# Which biaxial strain in the (001) plane brings Ag3Sn (Pmmn) to the desired in-plane stress

The task was to determine the biaxial strain in the (001) plane that brings the in-plane stress of Ag3Sn (Pmmn) to -3.071 GPa within 0.300 GPa. I used PBEsol in SIESTA 5.4.2 for this. Only the settings -2.4, -1.2, +1.2 and +2.4 % can be run, and no values in between.

The first run, at -1.2 %, gave -1.540 GPa. With the result too high, I relied on the fact that more stretching needs more tensile stress. That points towards -2.4 %, which gave -3.037 GPa. As this is within the tolerance, no further runs were needed. The search took two runs in total.